I searched for the thickness of a film with (11-20) faces that gave MgBe2As2 (P-3m1) an ionisation energy of 4.63 eV within 0.04 eV, calculating each setting with LDA in VASP. Before these runs, the structures had already been relaxed with r2SCAN. The calculations could only be run at 3.8, 7.5, 11.3 and 15.1 Å.

At 11.3 Å, the first result was 4.78 eV. This was too high. With only one result I could not tell which way to move, so the second run was at 15.1 Å, giving 4.65 eV. With that run inside the tolerance, the search was complete after two runs.